# Finding the share of Ir replaced by Rh at which AlIr (CsCl type) attains a chosen lattice parameter c

Using MACE-MPA-0 in MACE 0.3.16, I searched for the share of Ir replaced by Rh at which the calculated lattice parameter c of AlIr (CsCl type) equals 5.2132 Å to within 0.0006 Å. Calculations can be carried out only at the following settings: 0, 33.3, 66.7 and 100 %.

The first run, at 100 %, gave 5.1978 Å. My first run, at an end of the range of settings, fell short of the target. With every remaining setting on one side of it, I continued with 66.7 % and obtained 5.2049 Å. A linear estimate from the last two runs places the target near 28 %. I therefore ran at 33.3 %, the closest setting available, and obtained 5.2115 Å. Since the change was in the right direction but too small, I pushed further, to 0 %, and found 5.2130 Å. This is close enough to 5.2132 Å to fall within the tolerance, so no further runs were needed.